Search over strain along [001] under uniaxial stress for a given band gap of Mg3ZnO4 (P4/mmm)

For Mg3ZnO4 (P4/mmm), the strain along [001] under uniaxial stress is varied until the band gap is within 0.01 eV of 2.73 eV. The runs use PBE+D2 in ABINIT 10.8.3. The crystal structures were relaxed with PBE before these calculations. No runs can be made at settings other than -3.6, -2.4, -1.2 and 0 %.

Starting at 0 %, the result is 2.47 eV. Starting from an extreme setting gave a value that is too low. That leaves settings on one side only, and the next run, with −1.2 %, gives 2.55 eV. The linear estimate from the last two runs is about −3.9 %. The closest setting that can be run is −3.6 %, and it gives 2.73 eV. This run is within the tolerance. No further settings are tried.